The band gap of LiAg3H4F8 (R-3m) should reach 1.575 eV, within 0.004 eV. The pressure needed for this is found from LDA calculations in Quantum ESPRESSO. Relaxation of the crystal structures was done first, with PBEsol. Calculations are available only at the following settings: 0, 1.5, 3 and 6 GPa.

Starting at 0 GPa, the value comes out as 1.608 eV. Because the first setting lay at the limit of the range and the value came out too high, only one side is left to search. The run at 1.5 GPa gives 1.575 eV. The result meets the target of 1.575 eV within the tolerance, so no further run is needed. The search took two runs.